### Finding the pressure at which ZrTi2Si2Ge (Cmmm) reaches a target lattice parameter c

For ZrTi2Si2Ge (Cmmm), the aim is to find the pressure at which the lattice parameter c comes to 11.30 Å, within 0.01 Å, using PBE calculations in VASP. Within this work, runs are possible at 0, 5, 10 and 15 GPa and at no other settings.

At 15 GPa, the first run yields 11.25 Å.

It is known that pressure usually shortens the lattice parameters. With the present value too low, the next run therefore uses 10 GPa, which yields 11.30 Å.

Since this result is close enough to the target of 11.30 Å, the search ends.